### Selecting among crystals that contain tellurium by mean nearest-neighbour distance

Goal: a mean nearest-neighbour distance of 2.475 Å, within 0.020 Å, among 12 crystals that contain tellurium. Candidates are calculated singly with LDA in GPAW. For all candidates, the mean atomic mass is known in advance:

```
candidate,mean atomic mass (u)
Zn4CdTe3Se2 (Cm),91.47
Sb2Te2Se (R-3m),115.54
GeBi2Te4 (I-4m2),143.00
Hg3SiTe (Pmmm),151.49
NbWTeS3 (P3m1),83.42
Al3CuAs2Te2 (P-4m2),68.69
MgCd2Te2S (I-4m2),89.40
Cd3HgTe4 (P-43m),131.03
Zn8Te2Se3S3 (P3m1),69.46
VCoTe4 (Cmmm),103.38
Cd2TeS (R3m),96.12
MgZn2Te3 (Imm2),89.64
```

Among crystals that contain tellurium, a higher mean atomic mass mostly goes with a larger mean nearest-neighbour distance, as earlier results show. The search uses this to pick candidates. The first candidate is Zn8Te2Se3S3, with a mean nearest-neighbour distance of 2.367 Å. The value falls short of the target. A crystal with a higher mean atomic mass is next, NbWTeS3 with 83.42 u, and it gives 2.467 Å. Its value matches the target of 2.475 Å within the tolerance, so this is the crystal we were looking for.